Strain along [0001] under uniaxial stress and the minimum direct gap of AlGa5N6 (R3): locating a target value

The task is to find the strain along [0001] under uniaxial stress at which AlGa5N6 (R3) has a minimum direct gap of 2.177 eV. A deviation of 0.006 eV is allowed. Each run is a calculation with PBEsol, done in CP2K. The atomic positions and cells had already been relaxed with r2SCAN. Only the following settings can be computed: -1, -0.5, 0, +0.5 and +1 %.

First, a run at −0.5 %. This gives 2.212 eV.

This is too high. One run does not show which way to go. So a second run is made at 0 %. It gives 2.176 eV.

This meets the target of 2.177 eV within the tolerance. The search took two runs.

If we interpolate between the runs, the value 2.177 eV lies at about −0.014 %.